## Mean nearest-neighbour distance of TiAl3 (Cu3Au type) as a function of strain along [110] under uniaxial stress

The question is this. At what strain along [110] under uniaxial stress does the mean nearest-neighbour distance of TiAl3 (Cu3Au type) reach 2.745 Å, within 0.004 Å? We answer it with PET-MAD-S 1.6 calculations in UPET. The available settings are -3, -2, -1 and 0 %. No others can be run.

At 0 %, the starting point, the value is 2.799 Å.
The result so far is too high. Physics gives a guide here: stretching a crystal usually moves its atoms apart. Following it, we choose -2 % and obtain 2.743 Å.
That is close enough to 2.745 Å. The search stops after two runs.
For a more precise answer, interpolate between the runs. Exactly 2.745 Å corresponds to about -1.93 %.